Target for this search: a transverse speed of sound of 1.185 km/s, within 0.080 km/s, among 9 crystals of four elements. The candidates are calculated one by one with PET-OMat-S+D3(BJ) in UPET 0.3.1. Earlier calculations provide the volume per atom for every candidate, as given in the following table.

| candidate | structure | volume per atom (Å³) |
|---|---|---|
| AlInBiAs | R3m | 30.291 |
| Al5Ga3Sb7As | P1 | 28.235 |
| Ga2CdSnAs4 | I-42m | 25.560 |
| Al4GaAs4P | R3m | 22.263 |
| Sc2Al2InN5 | R-3m | 10.302 |
| Cd3Hg3Te4S2 | Pm | 31.689 |
| LiGeBS4 | I-4 | 18.504 |
| Y2VAlO7 | Cm | 14.160 |
| Cs4ZrHfBr12 | R-3m | 35.810 |

The choice is guided by a trend seen in earlier results for crystals of four elements: where the volume per atom is larger, the transverse speed of sound is mostly lower.

1. The search began with LiGeBS4. Its transverse speed of sound came out as 2.869 km/s.
2. Too high. Following the rule of thumb, Cd3Hg3Te4S2 was chosen next for its larger volume per atom of 31.689 Å³, and it gave 1.383 km/s.
3. Drawing a straight line through the previous two results pointed to a volume per atom of about 33.446 Å³. Among those left, Cs4ZrHfBr12 (35.810 Å³) was closest. Its result was 1.137 km/s.

The result matches the target of 1.185 km/s, so this is the crystal that was looked for. The search took three runs.